**Al2Te3 (P-3m1): adjusting strain along [11-20] under uniaxial stress to reach a given volume per atom**

We looked for the strain along [11-20] under uniaxial stress that brings the volume per atom of Al2Te3 (P-3m1) to 26.414 Å³ (tolerance 0.020 Å³), calculating with PBE+D3(BJ) in VASP. Calculations can only be run at the following settings: -2.4, -1.2, 0, +1.2 and +2.4 %.

Starting at 0 %, we obtain 26.596 Å³.

The current value is too high. As stretching a crystal usually gives it more volume, -2.4 % is the sensible next step, and it gives 26.418 Å³.

That meets the tolerance, and the search finishes after two runs.